Which biaxial strain in the (010) plane gives MgMnSeO (Cm) a mean nearest-neighbour distance of 2.256 Å, to within 0.001 Å? Calculations with PBE in Quantum ESPRESSO are used to find out. Consider only -1, 0, +1 and +2 %, since runs at any other setting are not possible here.

At 0 %, the calculation yields 2.266 Å. The current result is too high. It is known that stretching a crystal usually moves its atoms apart. The search therefore moves to -1 %, which gives 2.256 Å. The value is accepted. In total, two runs were made.